Candidates are drawn from 10 crystals of space group P-43m that contain sulfur, and for each in turn the band gap is calculated with r2SCAN in the unnamed code. The aim is a value of 1.66 eV, within 0.10 eV. The known mean atomic masses of the candidates are as follows.

| candidate | mean atomic mass (u) |
|---|---|
| Zn4Te3S | 84.5 |
| Cd4TeS3 | 84.2 |
| Zn3BeS4 | 41.7 |
| Be4S3O | 18.5 |
| Zn4TeS3 | 60.7 |
| Cd4Te3S | 108.1 |
| Cu4SO | 50.4 |
| Hg4TeS3 | 128.3 |
| Hg4Te3S | 152.2 |
| Be4SO3 | 14.5 |

Within crystals of space group P-43m that contain sulfur, earlier work shows that a smaller band gap is mostly found together with a higher mean atomic mass, and candidates are chosen accordingly.

For Be4SO3, the first candidate, the band gap comes out at 3.35 eV.

The value lies above the target, so Cd4TeS3, whose mean atomic mass of 84.2 u is higher, is calculated next, giving 1.13 eV.

The straight line through the two most recent results meets the target at a mean atomic mass of about 67.6 u. Nearest of the rest is Zn4TeS3, at 60.7 u, with a result of 1.72 eV.

The result falls within the tolerance of the target, so this is the crystal being sought.